At which biaxial strain in the (001) plane does MgGa4CdO8 (F-43m) have an in-plane stress of 1.48 GPa, within 0.30 GPa? To be answered by PBE calculations in Quantum ESPRESSO. Runs are available only at -2, -1, +1 and +2 %.

Start at -1 %. Result: -1.59 GPa. The result is too low, and more stretching needs more tensile stress. That points to +2 %, which was run next and gives 3.05 GPa. From a linear fit to the last two runs, target near +1.0 %. Closest setting +1 % gives 1.61 GPa. The result is close enough to 1.48 GPa. Search ends.